### Finding a crystal with the wanted phonon-limited resistivity at 300 K among crystals of space group P4/mmm

I was looking for one among 11 crystals of space group P4/mmm with a phonon-limited resistivity at 300 K of 4.0 μΩ cm, to within 0.7 μΩ cm. Each candidate was calculated in turn in the unnamed code using PBEsol. Earlier calculations had given the Drude plasma energy for every candidate, listed below.

```
candidate  Drude plasma energy (eV)
V3W                             7.6
Al3Ag                           9.4
Ta3W                            8.1
NbPtRu2                         6.0
AlNi2Cu                         3.9
Nb3W                            8.3
Ta3In                           3.8
In4AgAu                         7.5
AlCuPt2                         4.1
ZnNi                            6.4
NbMoGe4                         3.6
```

Earlier results for crystals of space group P4/mmm showed that those with a higher Drude plasma energy mostly had a lower phonon-limited resistivity at 300 K, so I used that to guide the choice.

The first candidate was AlCuPt2, and its phonon-limited resistivity at 300 K came out as 11.4 μΩ cm.

Since the value was too high, I went for ZnNi, with a higher Drude plasma energy of 6.4 eV. It came out at 3.7 μΩ cm.

The result was within the tolerance, so the search among the crystals ended here after two runs.